We asked at which strain along [0001] under uniaxial stress the density of NbMoN2 (P-3m1) reaches 8.566 g/cm³, to within 0.007 g/cm³, and answered this with MACE-MPA-0 calculations in MACE 0.3.16. Runs could be performed only at 0, +1, +2 and +3 %.

Starting at 0 %, we obtain 8.609 g/cm³. At this point the value is too high. It is known that stretching a crystal usually lowers its density. Following this, we chose +1 %, which gives 8.565 g/cm³. The result falls within the tolerance, which completes the search after two runs.